Here the biaxial strain in the (001) plane is varied until the calculated density of ZrTiPb2O6 (I4/m) lies within 0.020 g/cm³ of 7.947 g/cm³. All runs use MACE-MPA-0 in MACE 0.3.16. Runs are possible only at the following settings: -1.2, 0, +1.2 and +2.4 %.

The search begins at +2.4 %, where the calculation gives 7.730 g/cm³. The latest result is too low. The next setting is taken from the side indicated by the fact that stretching a crystal usually lowers its density, so the search proceeds to +1.2 %, where the value is 7.846 g/cm³.

A straight line through the last two runs reaches the target at about +0.2 %. The nearest available setting is 0 %, which gives 7.959 g/cm³. The run at 0 % gives 7.959 g/cm³, which meets the target of 7.947 g/cm³. In total, three runs were needed.